The question here is which of 12 crystals of space group Cmcm has a band gap of 1.08 eV, within 0.20 eV. The band gap is calculated one candidate at a time with r2SCAN in VASP 6.6.1.

Earlier calculations provide the formation energy for every candidate, as summarised below.

```
candidate	formation energy (eV/atom)
YRe2GeC	-0.379
TlGeI3	-0.624
BiSbSe4	-0.083
Ag2S	-0.132
CsCaI3	-1.994
Al3Sb2As	-0.076
RbCuS2	-0.689
Cu2S	-0.217
BaSrZrO4	-3.422
CsCu2Br3	-1.044
VNiO3	-2.021
NaBCl4	-1.415
```

For crystals of space group Cmcm, previous results indicate that the band gap is mostly smaller where the formation energy is higher. This trend is used to choose candidates.

For Cu2S, the first crystal calculated, the result is 0.00 eV.

This is too low, so a crystal with a lower formation energy is next: RbCuS2, whose formation energy is -0.689 eV/atom. It gives 1.08 eV.

This crystal therefore meets the requirement, which completes the search.